The task is to find which of 8 crystals that contain lead has an elastic constant C12 of 43.0 GPa, within 3.0 GPa. The elastic constant C12 is calculated one candidate at a time with MACE-MPA-0 in MACE 0.3.16.

From earlier calculations, the formation energy of each candidate is already known:

```
candidate	formation energy (eV/atom)
LaPb3 (Cu3Au type)	-0.453
ScPb2SbO6 (P4/mmm)	-1.960
BaGe2PbO6 (Fm-3m)	-1.827
Li2MgPb (P6_3/mmc)	-0.213
InPbSe2 (P4/mmm)	-0.487
Zn3PbTe4 (Pm-3m)	-0.157
Ge3Sn7Pb2 (P3m1)	0.098
ZnPbAsP (P3m1)	0.028
```

A helpful pattern from earlier work on crystals that contain lead is that those with a higher formation energy mostly have a lower elastic constant C12. We can use that to decide which candidate to try. I started with ZnPbAsP, which gives 37.8 GPa. That is too low, so the next candidate should have a lower formation energy: Li2MgPb, with a formation energy of -0.213 eV/atom. It gives 26.7 GPa. This time the rule of thumb failed: Li2MgPb ended up further from the target. Clearly there is more to it than the formation energy, but the search continues. Since the value falls short, the next candidate is LaPb3, whose formation energy of -0.453 eV/atom is lower. The result is 41.5 GPa. This crystal is the answer, since its result is within the tolerance of the target.